Here are 14 crystals of space group Cm that contain oxygen. We want one whose effective hole mass comes to 1.518 mₑ, within 0.090 mₑ. Candidates are calculated one after another with PBEsol in VASP. The following table shows the band gap of each candidate. These values come from earlier calculations.

| candidate | band gap (eV) |
|---|---|
| Li3TaNb2O9 | 2.71 |
| Al3InSn2O8 | 1.23 |
| Cu5Ag3O4 | 0.31 |
| Mg2GeS2O2 | 1.04 |
| ScInO3 | 2.64 |
| LiInMoO4 | 2.39 |
| Mn2MoGeO7 | 0.67 |
| Y3ScSi6N8O6 | 2.58 |
| Ta2BiPS4O4 | 2.09 |
| Zn4Cd3SnO8 | 0.67 |
| NbVWO8 | 1.26 |
| Mg3Zn5O8 | 1.45 |
| MgZn4O5 | 1.04 |
| KLaC2O6 | 4.09 |

Among crystals of space group Cm that contain oxygen, a larger band gap usually goes with a larger effective hole mass. The search uses this as a guide.

The search opens with LiInMoO4. Its effective hole mass is 1.108 mₑ. That is too low, so the next candidate should have a larger band gap. The choice is Li3TaNb2O9, whose band gap is 2.71 eV. It gives 1.627 mₑ. A linear estimate from the last two results points to a band gap near 2.64 eV. The closest remaining candidate is ScInO3, with 2.64 eV. Its result is 2.977 mₑ. With ScInO3, the value went the wrong way. The band gap clearly does not tell the whole story. We continue. To lower the result, a candidate with a smaller band gap was selected, namely Y3ScSi6N8O6 (2.58 eV). It gave 1.496 mₑ. That makes this crystal the answer. It took four runs to find it.